This entry searches 12 crystals that contain platinum for a shear modulus of 44.4 GPa. A deviation of 0.9 GPa is accepted. Each candidate is calculated in turn with SevenNet-0 in SevenNet.

The table below lists one value per candidate. That value is the volume per atom, taken from earlier calculations.

```
candidate    structure  volume per atom (Å³)
CoPt2RuSi4          Pm                 13.97
Co3Cu4Pt          P3m1                 12.17
CoCuPtRu          P4mm                 12.87
ThPt3       Cu3Au type                 19.07
Al2CoPt         P4/mmm                 13.12
Cu5Pt             C2/m                 12.63
Rb2PtC2          P-3m1                 26.84
PtIrSi2         P2_1/m                 15.04
FeNi2Pt           Pmm2                 12.25
Fe2Co3Pt3        P-4m2                 13.09
CoPtIr2Si4          Pm                 13.85
NiPtIrRu          Pmmm                 13.81
```

This search draws on earlier results for crystals that contain platinum. In those, the shear modulus was mostly lower when the volume per atom was larger. The next candidate is chosen accordingly.

The calculation for Co3Cu4Pt comes first. Its shear modulus is 47.0 GPa.

This is above the target. The next candidate should have a larger volume per atom. The choice is CoCuPtRu (12.87 Å³), which gives 52.6 GPa.

The calculation for CoCuPtRu did not bring the target closer. Clearly the volume per atom does not decide alone. The search continues. Since the result is too high, we move to CoPt2RuSi4, whose volume per atom of 13.97 Å³ is larger. Its result is 44.5 GPa.

This is the crystal sought. The search stops after three runs.